To find the biaxial strain in the (0001) plane at which the volume per atom of SnS2 (P6_3mc) comes to 23.6 Å³ within 0.1 Å³, we ran rev-vdW-DF2 calculations in VASP. Only the settings -1, 0, +1 and +2 % were available for the runs.

Starting at −1 %, we obtained 22.8 Å³. Because stretching a crystal usually gives it more volume and the last result was too low, the next setting followed directly: +1 %. Its run gave 23.3 Å³. The last two runs, joined by a straight line, pointed to about +2.2 %. The next run was at +2 %, the nearest available setting, and gave 23.6 Å³. It lay within the tolerance, and the search stopped there.